## Reaching a target mean nearest-neighbour distance in CdTe (zinc blende) by adjusting the biaxial strain in the (001) plane

This section asks what biaxial strain in the (001) plane brings the mean nearest-neighbour distance of CdTe (zinc blende) to 2.809 Å. A tolerance of 0.001 Å applies, and the calculations use PBEsol in VASP. The accessible settings are limited to -0.5, 0, +0.5 and +1 %.

The search begins at 0 %, which yields 2.812 Å. Because stretching a crystal usually moves its atoms apart, the search can respond to a value that is too high in a definite way. It continues with -0.5 %. That run gives 2.809 Å. This meets the target of 2.809 Å within the tolerance. Two runs were needed in total.